Goal: a mean nearest-neighbour distance of 2.6838 Å, to within 0.0200 Å. The candidates are 16 crystals of space group Pm-3. PBE calculations in Quantum ESPRESSO are run for one at a time. The mean atomic mass of each candidate is already known:

```json
[
  {"candidate": "GaMo6Sb", "mean atomic mass (u)": 95.90},
  {"candidate": "Nb6ZnSn", "mean atomic mass (u)": 92.69},
  {"candidate": "V6SiAs", "mean atomic mass (u)": 51.08},
  {"candidate": "Ta6AlSb", "mean atomic mass (u)": 154.31},
  {"candidate": "GaMo6Bi", "mean atomic mass (u)": 106.80},
  {"candidate": "GaMo6As", "mean atomic mass (u)": 90.04},
  {"candidate": "Nb6GaSn", "mean atomic mass (u)": 93.23},
  {"candidate": "AlMo6Si", "mean atomic mass (u)": 78.85},
  {"candidate": "V6FeNi", "mean atomic mass (u)": 52.52},
  {"candidate": "CoIrMo6", "mean atomic mass (u)": 103.36},
  {"candidate": "CaMgPt6O8", "mean atomic mass (u)": 85.18},
  {"candidate": "GaMo6P", "mean atomic mass (u)": 84.55},
  {"candidate": "V6GaSi", "mean atomic mass (u)": 50.43},
  {"candidate": "SrCaPt6O8", "mean atomic mass (u)": 89.14},
  {"candidate": "NiIrMo6", "mean atomic mass (u)": 103.33},
  {"candidate": "Nb6AlSb", "mean atomic mass (u)": 88.27}
]
```

Among crystals of space group Pm-3, a higher mean atomic mass mostly goes with a larger mean nearest-neighbour distance. Earlier results show this. We use it to pick the next candidate.

First up: CaMgPt6O8, with a mean nearest-neighbour distance of 2.1174 Å.

This falls short. A higher mean atomic mass should help, so Ta6AlSb is tried. Its mean atomic mass is 154.31 u, its result 2.6831 Å.

Close enough. This is the crystal with a result near 2.6838 Å, and no more candidates are needed.